### Search over share of Os replaced by Co for a wanted mean nearest-neighbour distance of AlOs (CsCl type)

Here the share of Os replaced by Co is varied until the calculated mean nearest-neighbour distance of AlOs (CsCl type) lies within 0.0070 Å of 2.5135 Å. All runs use LDA in GPAW. Calculations are limited to a fixed set of settings, namely 0, 25, 50, 75 and 100 %.

The search begins at 75 %, where the calculation gives 2.4739 Å. Because the result is too low and one run cannot tell which way to go, 50 % is tried as a second setting, giving 2.5149 Å. The value is close enough to the target, and the workflow ends the search at this point.